At which biaxial strain in the (001) plane does CrPdO2 (C2/m) have a maximum atomic spin moment of 2.60 μB? A deviation of up to 0.01 μB is accepted. The search uses PBEsol calculations run in VASP 6.6.1. The set of accessible settings is limited to -1, 0, +1 and +2 %.

The first setting is 0 %. It yields 2.53 μB.

The value falls short of the target. One result does not fix the direction. A second run at +1 % yields 2.56 μB.

Drawing a straight line through the last two runs puts the target at about +2.3 %. The run is made at +2 %, as close as possible. It gives 2.59 μB.

This value is within the tolerance around the target of 2.60 μB. The search is complete after three runs.